# Finding a crystal with a target minimum direct gap among crystals of space group P3m1

We search among 10 crystals of space group P3m1 for a crystal with a minimum direct gap of 0.8 eV, within 0.1 eV. We calculate the minimum direct gap for one candidate at a time with PBE in VASP. Earlier calculations provide the mean nearest-neighbour distance of each candidate, listed in the following table.

| candidate | mean nearest-neighbour distance (Å) |
|---|---|
| Mg3Cd3Se5S | 2.593 |
| Mg2Cd4TeS5 | 2.541 |
| CuAuI2 | 2.666 |
| Y2Al5BN8 | 1.882 |
| ScAl2BP4 | 2.252 |
| ScGaIn2N4 | 2.076 |
| ZnBeCdS3 | 2.263 |
| Si3GeO8 | 1.623 |
| CsLiSO | 2.167 |
| K2NaNb3O9 | 2.056 |

The choice of candidates follows a trend seen in earlier results for crystals of space group P3m1. In these, a larger mean nearest-neighbour distance usually comes with a smaller minimum direct gap. Our first calculation, for CsLiSO, gives 1.0 eV. To bring the value down, we move to ScAl2BP4, which has a larger mean nearest-neighbour distance (2.252 Å). Its result is 0.8 eV. This crystal fulfils the criterion, which concludes the search.